# Screening crystals that contain cadmium by their maximum zone-centre phonon frequency without LO shift

The task is to find, among 13 crystals that contain cadmium, a crystal whose maximum zone-centre phonon frequency without LO shift is 536.68 cm⁻¹, allowing a deviation of 20.00 cm⁻¹. We calculate the candidates one after another with PBEsol in VASP. The table below lists the mean nearest-neighbour distance of each candidate, as known from earlier calculations.

<table>
<tr><th>candidate</th><th>mean nearest-neighbour distance (Å)</th></tr>
<tr><td>BeCd2SeS2 (Imm2)</td><td>2.26</td></tr>
<tr><td>CdPbS2 (Pmmn)</td><td>2.73</td></tr>
<tr><td>Cd3Te2S (I-4m2)</td><td>2.68</td></tr>
<tr><td>Cd3HgSeS3 (Pm)</td><td>2.54</td></tr>
<tr><td>Be3Cd3SeS5 (P3m1)</td><td>2.23</td></tr>
<tr><td>CaCd2P2 (P-3m1)</td><td>2.67</td></tr>
<tr><td>Cd4HgS5 (R3m)</td><td>2.53</td></tr>
<tr><td>CdHgSb (half-Heusler)</td><td>2.96</td></tr>
<tr><td>Zn2CdS3 (I-4m2)</td><td>2.36</td></tr>
<tr><td>ZnCdGe2O6 (R3)</td><td>1.93</td></tr>
<tr><td>Cd3P2 (P-3m1)</td><td>2.66</td></tr>
<tr><td>AlCd (Fd-3m)</td><td>2.95</td></tr>
<tr><td>Zn3CdTe3Se (Pmm2)</td><td>2.56</td></tr>
</table>

For crystals that contain cadmium, earlier results suggest a simple rule: where the mean nearest-neighbour distance is larger, the maximum zone-centre phonon frequency without LO shift is mostly lower. We let this rule guide the search.

We begin with CdHgSb. Its maximum zone-centre phonon frequency without LO shift comes out as 96.04 cm⁻¹. Because this is too low, the next run is for BeCd2SeS2, a crystal with a smaller mean nearest-neighbour distance (2.26 Å). It yields 549.88 cm⁻¹. Its value matches the target of 536.68 cm⁻¹ within the tolerance, so this crystal is the one we sought.